### Target volume per atom for TaNbAsP (Cm): a search over strain along [010] under uniaxial stress

This workflow looks for the strain along [010] under uniaxial stress that brings the volume per atom of TaNbAsP (Cm) to 16.516 Å³, allowing a deviation of 0.010 Å³, and answers the question with r2SCAN calculations in VASP. No runs can be made between the listed settings, which are -2.4, -1.2, 0, +1.2 and +2.4 %.

A first calculation at 0 % yields 16.644 Å³. The value obtained so far is too high. Because stretching a crystal usually gives it more volume, the search moves to -1.2 %, which gives 16.574 Å³.

The linear estimate from the last two runs is about -2.2 %. Taking the nearest available setting, -2.4 %, the calculation gives 16.517 Å³. This result lies within the tolerance around the target of 16.516 Å³, so the search stops here after three runs.

The following table gathers the runs from the preceding steps, kept in the order in which they were made.

<table>
<tr><th>strain (%)</th><th>volume per atom (Å³)</th></tr>
<tr><td>0</td><td>16.644</td></tr>
<tr><td>-1.2</td><td>16.574</td></tr>
<tr><td>-2.4</td><td>16.517</td></tr>
</table>